The aim is a volume per atom of 19.562 Å³ for Ba2Ru2N3F3 (Fmm2), within 0.004 Å³, and the strain along [100] under uniaxial stress needed for it is determined by calculation (PBE, VASP 6.6.1). Only the settings -1.6, -0.8, 0, +0.8 and +1.6 % are available for the runs.

A first run was made at -1.6 %, giving 19.521 Å³. It is known that stretching a crystal usually gives it more volume. As the current value is too low, -0.8 % is chosen for the next run, and a value of 19.539 Å³ is obtained. According to a straight line through the last two points, the target lies at about +0.22 %. A run at the nearest setting, 0 %, yielded 19.561 Å³. This agrees with the target of 19.562 Å³ within the tolerance. The search is therefore completed, after three runs.